**Crystals of space group I-4m2: selection by Debye temperature**

One of 12 crystals of space group I-4m2 is to be found whose Debye temperature is 183.8 K, to within 10.0 K. LDA calculations in GPAW 26.7.0 treat one candidate at a time. Known mean nearest-neighbour distances of the candidates, from earlier calculations:

```
candidate  mean nearest-neighbour distance (Å)
MgHg2Te3                                2.7668
AlGa2SbP2                               2.4130
ZrGeO4                                  1.9161
GaB2SbAs2                               2.1947
MgZn2Se3                                2.4350
BeCd2Se3                                2.4244
CdHg2S3                                 2.5061
HfGeO4                                  1.9157
AlGa2AsP2                               2.3722
Al2BAs2P                                2.2409
MgCd2Te2S                               2.6344
ScTaO4                                  1.9707
```

Earlier results for crystals of space group I-4m2 show that those with a larger mean nearest-neighbour distance mostly have a lower Debye temperature. This guides the choice. AlGa2AsP2 is calculated first and gives 415.7 K. Since the value is too high, the next candidate has a larger mean nearest-neighbour distance: MgHg2Te3, with 2.7668 Å. Result: 149.5 K. The last two results give a linear estimate of about 2.7160 Å for the mean nearest-neighbour distance. Among the rest, MgCd2Te2S (2.6344 Å) is nearest. It gives 184.2 K. With this result the target 183.8 K is met, and this crystal is the answer.